This search uses PET-OMAD-S in UPET to find the pressure at which ScAlO3 (R3c) reaches a lattice parameter c of 12.869 Å within 0.010 Å. Keep in mind that the search is limited to the settings 0, 2.5, 5 and 7.5 GPa, because runs can only be carried out at these.

At 0 GPa, the starting point, the calculation yields 13.168 Å. The result so far is too high. Since pressure usually shortens the lattice parameters, the next setting should lie on the side that corrects this, so we ran 2.5 GPa, which gave 13.066 Å. A straight line through the last two runs reaches the target at about 7.3 GPa. The nearest available setting is 7.5 GPa, which gives 12.869 Å. This meets the target within the tolerance, and the search stops here. All together, three runs were made.